The maximum atomic spin moment of crystals of two elements and the search for a set value

The search covers 10 crystals of two elements. Target: a maximum atomic spin moment of 0.967 μB, within 0.100 μB. Each run is one SCAN calculation in VASP 6.6.1 for one candidate. The structures used here come from an earlier relaxation with PBE.

Each candidate's density of states near the Fermi level has been calculated before. The values are listed below.

```
candidate           DOS within 0.2 eV of the Fermi level (states/eV per atom)
V3Ga (Pm-3n)                                                              1.2
MnB2 (P6/mmm)                                                             0.4
MnSi (P6_3/mmc)                                                           0.3
CrSi (CsCl type)                                                          0.6
FeAs (NiAs type)                                                          1.0
FePd3 (Cu3Au type)                                                        0.6
Ni3Pd (P6_3/mmc)                                                          0.8
VSe (NiAs type)                                                           0.2
MnS (rock salt)                                                           0.3
NiPd (WC type)                                                            1.1
```

We use a trend from earlier results. In crystals of two elements, the maximum atomic spin moment is mostly smaller when the density of states near the Fermi level is higher. For MnS, the first candidate, the maximum atomic spin moment is 4.427 μB. The result is above the target. Next: a crystal with a higher density of states near the Fermi level, namely V3Ga (1.2 states/eV per atom). Result: 0.484 μB. A straight line through the last two results reaches the target at a density of states near the Fermi level near 1.1 states/eV per atom. The closest candidate still left is NiPd (1.1 states/eV per atom), which gives 0.994 μB. So the search ends with this crystal, close enough to 0.967 μB.